# Determination of the biaxial strain in the (0001) plane at which ScZnInO4 (R3m) attains a specified effective hole mass

The task is to find the biaxial strain in the (0001) plane at which ScZnInO4 (R3m) has an effective hole mass of 2.2 mₑ, to within 0.1 mₑ. The answer is sought through PBEsol calculations in VASP. Calculations are available at the following settings only: -2, -1, 0 and +1 %.

The search begins at 0 %, which gives 1.9 mₑ. The result lies below the target. To learn which way to go, a second calculation is made at +1 %, giving 2.2 mₑ. That result lies within the tolerance, and the search is complete.